For SiC (wurtzite), I want to know at which strain along [0001] under uniaxial stress the minimum direct gap equals 4.040 eV to within 0.020 eV. I run VASP with PBE at a series of settings to find out. For this question I am limited to the settings -3, -1.5, 0, +1.5 and +3 %, and I cannot place runs between them.

At 0 % I get 3.942 eV.
The value is too low so far. With only one point the direction is unknown, so next I calculated at -1.5 % and got 3.833 eV.
Drawing a straight line through the last two results, I estimate the target at roughly +1.3 %. I ran the closest available setting, +1.5 %, and got 4.043 eV.
With that, the target of 4.040 eV is met within the tolerance, after three runs in total.